### Identification of a crystal with a specified band gap among crystals of space group P-4m2

The task was to find which of 13 crystals of space group P-4m2 has a band gap of 3.6 eV, within 0.2 eV. The band gap was calculated for one candidate at a time with PBE0 in VASP. Structural relaxation had been done separately, with PBE.

Known values of the mean atomic mass for the candidates are tabulated below.

| candidate | mean atomic mass (u) |
|---|---|
| In2SbP | 95.6 |
| SiSnC2 | 42.7 |
| Rb3K3Ag2O2 | 62.1 |
| Cd2TeS | 96.1 |
| ScGaN2 | 35.7 |
| Hf3SnO8 | 65.2 |
| Pb2TeS | 143.5 |
| Ba3Sr3Ge2S2 | 88.4 |
| Si3Ge | 39.2 |
| ZrTiO4 | 33.8 |
| GaAlP2 | 39.7 |
| Hg2TeS | 140.2 |
| Zn2TeS | 72.6 |

Previous results for crystals of space group P-4m2 had shown that a higher mean atomic mass was mostly accompanied by a smaller band gap, and the next pick was based on this.

A first calculation for Pb2TeS returned 1.3 eV.

To bring the value up, a lower mean atomic mass was needed. Ba3Sr3Ge2S2, at 88.4 u, was calculated and returned 0.6 eV.

The rule of thumb failed for Ba3Sr3Ge2S2, whose result moved further from the target. The mean atomic mass was clearly not the only influence, and the search proceeded. Since the value fell short of the target, ZrTiO4 was chosen for its lower mean atomic mass of 33.8 u. The result was 4.6 eV.

By linear estimate, the target corresponded to a mean atomic mass of about 47.4 u. SiSnC2 was the closest remaining match at 42.7 u and gave 2.6 eV.

Drawing a straight line through the last two points gave a mean atomic mass of about 38.2 u. Si3Ge, with 39.2 u, was nearest among those left and yielded 1.6 eV.

With Si3Ge, the value moved away from the target even though the mean atomic mass suggested otherwise. The search continued with this in mind. With the result too low, the search moved to a lower mean atomic mass: ScGaN2 (35.7 u), which gave 3.7 eV.

The requirement was met, and no further crystals were examined.